# AlIn3As4 (R3m): the biaxial strain in the (0001) plane required for a given density

It was to be found at which biaxial strain in the (0001) plane the density of AlIn3As4 (R3m) comes to 5.08 g/cm³, within 0.01 g/cm³. For this, calculations were run with PBE in VASP 6.6.1. Only -1.5, -0.75, 0, +0.75 and +1.5 % are available as settings for these runs.

The search was started at 0 %, where 4.97 g/cm³ was obtained.

Because the result so far was too low and stretching a crystal usually lowers its density, -0.75 % was chosen next. It gave 5.02 g/cm³.

A straight line through the last two results gives about -1.65 % for the target. The nearest available setting is -1.5 %, which gave 5.08 g/cm³.

With this result the target of 5.08 g/cm³ is reached within the tolerance, and the search was ended after three runs.